# Solving for the pressure at which Ta3VO10 (Pm) reaches a target minimum direct gap

Task: find the pressure that brings the minimum direct gap of Ta3VO10 (Pm) to 2.096 eV. The result may deviate by 0.010 eV. We compute with r2SCAN in VASP. We can run the calculation at 0, 5, 10, 15 and 20 GPa, and at no other setting.

First run: at 0 GPa, the value is 1.890 eV. An extreme setting was tried first. The value there is too low. Only one direction is left open. Setting 5 GPa is run next. It yields 1.935 eV.

The linear estimate from the last two runs is about 22.9 GPa. We run the nearest setting, 20 GPa. The result is 2.167 eV. Draw a straight line through the last two points. It meets the target near 15.4 GPa. At 15 GPa, the closest setting, we get 2.096 eV. The result is close enough to 2.096 eV. No further run is needed.